The question is which of 14 crystals that contain europium has a maximum atomic spin moment of 6.45 μB, within 0.01 μB. I calculate the maximum atomic spin moment for one candidate at a time with LDA in VASP.

Before starting, I collect the known mean nearest-neighbour distance of each candidate from earlier calculations in a table.

| candidate | structure | mean nearest-neighbour distance (Å) |
|---|---|---|
| EuRu4P12 | Im-3 | 2.334 |
| Eu4InAg3As4 | P-6m2 | 2.769 |
| LaEuGe4 | P6/mmm | 2.736 |
| EuSi6 | Cmcm | 2.452 |
| EuCuP | P6_3/mmc | 2.529 |
| BaEuTi2O6 | I-42m | 2.085 |
| Eu2TiO4 | I4/mmm | 2.047 |
| EuMg2Cu9 | P6_3/mmc | 2.516 |
| EuScAl8 | C2/m | 2.648 |
| EuZnSiSe4 | Ama2 | 2.420 |
| EuSiCO | P3m1 | 1.972 |
| EuTiO3 | I4/mcm | 2.046 |
| EuGe2 | P6/mmm | 2.710 |
| EuTi2PbO6 | I-42m | 2.063 |

Earlier results for crystals that contain europium show that those with a larger mean nearest-neighbour distance mostly have a larger maximum atomic spin moment. I use this to guide the choice of the next candidate.

My first calculation is for Eu2TiO4. It gives 6.50 μB. Too high. The next candidate has a smaller mean nearest-neighbour distance: EuSiCO (1.972 Å). The result is 6.17 μB. I estimate with a straight line through the last two results that the target lies at a mean nearest-neighbour distance of about 2.036 Å. The nearest remaining candidate, EuTiO3 (2.046 Å), gives 6.45 μB. With this crystal the target is met, and I end the search after three runs.